The aim is to find the biaxial strain in the (11-20) plane at which TiSi3O8 (R-3m) has a minimum direct gap of 4.45 eV, to within 0.01 eV. Each run uses PBEsol in Quantum ESPRESSO. Results can be obtained at -2.25, -1.5, -0.75 and 0 %, but not at intermediate settings.

A first calculation at 0 % yields 4.40 eV.

A value too low at the extreme setting leaves settings on one side only. Of these, -1.5 % comes next. Its result is 4.49 eV.

A linear estimate from the last two results puts the target near -0.83 %. The closest setting available, -0.75 %, gives 4.45 eV.

This is within the tolerance, and the search ends.

The table gives every run in order of execution.

```
strain (%)  minimum direct gap (eV)
0                              4.40
-1.5                           4.49
-0.75                          4.45
```